The goal is the pressure that brings the lattice parameter a of Ge3SnS4 (Pmmm) to 3.9099 Å, within 0.0020 Å. We calculate with SevenNet-l3i5 in SevenNet. Runs exist only at the following settings: 0, 0.5, 1 and 1.5 GPa.

At 0.5 GPa, the first calculation yields 3.9188 Å. So far the result is too high. Because pressure usually shortens the lattice parameters, the next run uses 1.5 GPa and obtains 3.8986 Å.

Drawing a straight line through the last two results, we expect the target at about 0.94 GPa. The run at 1 GPa, the nearest option, yields 3.9088 Å. With this result inside the tolerance, the search is complete.